We search 11 sheets that contain antimony for an energy above the bulk of 0.43 J/m², within 0.01 J/m². Each candidate is calculated in turn with LDA in CP2K.

The table below gives the mean nearest-neighbour distance of every candidate. These values come from earlier calculations.

| candidate | form | mean nearest-neighbour distance (Å) |
|---|---|---|
| CuSbPCl | 4 layers | 2.4933 |
| BiSbS3 | 3 layers | 2.7246 |
| PbSb2Te4 | 2 layers | 3.0558 |
| GaSbTe3 | 2 layers | 2.8759 |
| InSbSe3 | 2 layers | 2.7445 |
| Ni2SbTe2 | 3 layers | 2.5511 |
| SnSb2Te4 | 2 layers | 3.0322 |
| ScGeSbTe4 | single layer | 2.8922 |
| Sb2As2Te3Se3 | 2 layers | 2.6460 |
| Sb4Te3Se3 | 3 layers | 2.9031 |
| ScSbSe3 | single layer | 2.6891 |

The choice follows a trend seen in earlier results for sheets that contain antimony. Those with a larger mean nearest-neighbour distance mostly have a lower energy above the bulk. We start with InSbSe3. The calculated energy above the bulk is 0.27 J/m². Since the result is too low, CuSbPCl comes next. Its mean nearest-neighbour distance of 2.4933 Å is smaller. The calculation gives 0.61 J/m². The last two results suggest, on a straight line, a mean nearest-neighbour distance of about 2.6263 Å. So Sb2As2Te3Se3 comes next, with 2.6460 Å. It gives 0.41 J/m². This is too low. So a crystal with a smaller mean nearest-neighbour distance is next: Ni2SbTe2, with a mean nearest-neighbour distance of 2.5511 Å. It gives 0.43 J/m². This is the crystal that was looked for. The search took four runs.